The aim is to identify, among 12 films that contain vanadium, a crystal whose ionisation energy is 7.26 eV within 0.10 eV. Candidates are calculated sequentially with PBEsol, using GPAW. The table below lists the band gap of each candidate, taken from earlier calculations.

| candidate | crystal structure | film | band gap (eV) |
|---|---|---|---|
| TaVO5(010) | P2_1/m | 5.6 Å | 2.05 |
| VSnO4(100) | Cmmm | 13.0 Å | 0.23 |
| NbVBi2O8(100) | I-4m2 | 11.1 Å | 2.46 |
| VGaC2(11-20) | R3m | 6.5 Å | 0.48 |
| VSbTe4(100) | Pmn2_1 | 3.6 Å | 0.61 |
| Hf3V2O10(001) | – | 8 Å, V at the surface | 0.68 |
| TaVCdO6(010) | Cm | 5.5 Å | 1.99 |
| BiVO4(001) | I4_1/a | 8.7 Å | 1.88 |
| CaV2O6(110) | C2/m | 6.8 Å | 2.86 |
| VBS4(100) | I-4 | 5.0 Å | 0.43 |
| NbVO5(010) | Cm | 9.3 Å | 1.66 |
| YVPb2O6(010) | Amm2 | 9.3 Å | 2.32 |

For films that contain vanadium, earlier results indicate that the ionisation energy is mostly higher where the band gap is larger. This trend is used to select the next candidate.

Starting with TaVO5(010), the calculated ionisation energy is 6.92 eV. As the result lies below the target, YVPb2O6(010) is chosen next for its larger band gap of 2.32 eV. It yields 6.08 eV. Contrary to expectation from the band gap, the result for YVPb2O6(010) is further from the target. The search proceeds with the remaining candidates. Since the value falls short of the target, the search moves to a larger band gap and takes CaV2O6(110) (2.86 eV). Its result is 7.52 eV. A linear estimate from the last two results puts the target near a band gap of 2.76 eV. The nearest remaining candidate is NbVBi2O8(100) (2.46 eV), which yields 7.23 eV. The calculation for NbVBi2O8(100) yields 7.23 eV and thereby meets the target, after four runs.